It is asked at which biaxial strain in the (0001) plane the mean nearest-neighbour distance of Y3AlCdS7 (P6_3) reaches 2.4908 Å, within 0.0003 Å. The question is answered by calculations with PBEsol in VASP 6.6.1. The settings open to calculation are restricted to -0.75, 0, +0.75 and +1.5 %.

A value of 2.4898 Å results from the first run, at +0.75 %.

The value obtained so far is too low. Since stretching a crystal usually moves its atoms apart, the next run is made at +1.5 %, which gives 2.4914 Å. Neither +0.75 % nor +1.5 % gives a result within the tolerance, even though these two neighbouring settings bracket the target of 2.4908 Å. The closer of the two is +1.5 %, with 2.4914 Å. By linear interpolation, the target would be met at about +1.22 %.